Using rev-vdW-DF2 in VASP, we calculated the mean nearest-neighbour distance for one candidate at a time in order to find which of 15 crystals that contain antimony reaches 2.927 Å within 0.060 Å. The mean atomic mass, which is already known for every candidate, is listed below.

| candidate | mean atomic mass (u) |
|---|---|
| AlGa2SbN2 (P3m1) | 52.7 |
| GeSnSb2Te5 (R3m) | 119.2 |
| B2SbN3 (Amm2) | 30.9 |
| Sb4Te3Se3 (C2/m) | 110.7 |
| VGe2Sb (P3m1) | 79.5 |
| ScGeSbTe3Se (Pm) | 100.2 |
| GaBi2SbTe6 (Cm) | 137.5 |
| WMoSb2Cl2 (P-6m2) | 99.0 |
| Bi5SbTe9 (Cm) | 154.3 |
| AlB4Sb2N3 (Cm) | 35.6 |
| CrWSb2Cl2 (P-6m2) | 91.7 |
| NbSbSe4 (C2/m) | 88.4 |
| SnBiSbTe4 (C2/m) | 137.1 |
| Bi2Sb2S3 (R-3m) | 108.2 |
| BSb (P3m1) | 66.3 |

Among crystals that contain antimony, earlier results show that a higher mean atomic mass generally goes with a larger mean nearest-neighbour distance. This trend guided the choice of candidates.

The search started with AlGa2SbN2, yielding 2.084 Å.

Since the value was too low, GeSnSb2Te5 was calculated next, its mean atomic mass of 119.2 u being higher. The result was 2.994 Å.

A straight line through the last two results places the target at a mean atomic mass of about 114.3 u. Of the remaining candidates, Sb4Te3Se3 (110.7 u) comes closest, and it gave 2.903 Å.

As the value lies within the tolerance, this is the crystal sought, found after three runs.